The question is which of 12 sheets that contain iodine has an electron affinity of 4.379 eV, within 0.090 eV. The electron affinity is calculated with rev-vdW-DF2 in VASP 6.6.1, one candidate at a time. From earlier calculations we already know the band gap of each candidate:

| candidate | form | band gap (eV) |
|---|---|---|
| TiMnI6 | 2 layers | 0.32 |
| Mg3ICl5 | single layer | 4.85 |
| Ge2IN | 2 layers | 0.83 |
| CdI2 | 2 layers | 2.25 |
| MnI2 | single layer | 0.91 |
| TlAuI4 | 2 layers | 0.27 |
| GeSnPI | single layer | 1.10 |
| PbI2 | single layer | 2.53 |
| TlI | 4 layers | 2.08 |
| GeI2 | 4 layers | 1.95 |
| NiI2 | single layer | 0.16 |
| PbIF | 2 layers | 2.03 |

Looking at earlier results for sheets that contain iodine, the ones with a larger band gap mostly show a smaller electron affinity, so the band gap serves as a guide in the choice.

First up is GeI2, with an electron affinity of 4.013 eV.

To bring the value up, the next candidate needs a smaller band gap. That is GeSnPI, with 1.10 eV, which gives 4.319 eV.

GeSnPI gives 4.319 eV, which meets the target of 4.379 eV, in two runs.